One candidate at a time, the minimum direct gap of 9 crystals of space group C2/m is calculated with r2SCAN+rVV10 in VASP 6.6.1 until one lies within 0.09 eV of 4.37 eV. The crystal structures had been relaxed with PBEsol before these calculations. Known in advance, the mean atomic mass of the candidates is shown below.

| candidate | mean atomic mass (u) |
|---|---|
| Ba3Nb4Pb3S16 | 73.8 |
| HfTi3O8 | 37.5 |
| HgGeO3 | 64.2 |
| NbAlO4 | 30.6 |
| La4InCuO8 | 61.6 |
| Ti2Ag5F13 | 44.1 |
| PbGeO3 | 65.6 |
| Pb7Bi4Se13 | 138.0 |
| Cd2As2O7 | 44.2 |

The choice draws on earlier results for crystals of space group C2/m: those with a higher mean atomic mass mostly show a smaller minimum direct gap.

1. A first calculation, for Ba3Nb4Pb3S16, yields a minimum direct gap of 1.85 eV.
2. The value lies below the target, so the search turns to a lower mean atomic mass and takes NbAlO4, at 30.6 u. This gives 4.34 eV.

Thus the crystal being looked for is found after two runs.